Which of 11 crystals that contain aluminium has a band gap of 5.17 eV, to within 0.20 eV? The band gap is calculated for one candidate after another with HSE03 in VASP 6.6.1. These results rest on structures relaxed earlier with PBEsol.

For all candidates the mean atomic mass is known in advance, as the table shows.

| candidate | mean atomic mass (u) |
|---|---|
| AlIn3P4 (I-42m) | 61.9 |
| GaAlN2 (P-4m2) | 31.2 |
| Al2SbAs (R3m) | 62.7 |
| LiAlS2 (P3m1) | 24.5 |
| LuAl3O6 (R3) | 35.2 |
| GaAlN2 (P3m1) | 31.2 |
| Al8Sb4AsP3 (R3m) | 54.4 |
| AlBSb2 (P3m1) | 70.3 |
| Sc5AlN6 (P2/m) | 28.0 |
| AlBN2 (P3m1) | 16.5 |
| Lu2AlGaO6 (R3) | 54.3 |

Guiding the choice is a rule from earlier results for crystals that contain aluminium: as mean atomic mass rises, band gap mostly falls.

Starting with LiAlS2, the calculation gives 2.36 eV. Too low. Next is AlBN2, whose mean atomic mass of 16.5 u is lower, with a result of 5.22 eV. This crystal is the one that was looked for, and the search ends here.